Pb2SeS (single layer): setting the mean nearest-neighbour distance by adjusting the biaxial strain in its plane

To find the biaxial strain in its plane at which Pb2SeS (single layer) has a mean nearest-neighbour distance of 2.7546 Å (within 0.0005 Å), I did a series of PBE runs with CP2K 2026.2. I should mention that I'm limited to 0, +0.5, +1 and +2 %, and runs at any other setting aren't possible.

At 0 %, the starting point, the result was 2.7599 Å.

The first run used a setting at one end of the range, and its result was too high. That leaves only the settings on one side, so I tried +1 % next, which gave 2.7546 Å. That falls within the tolerance, so no further runs were needed.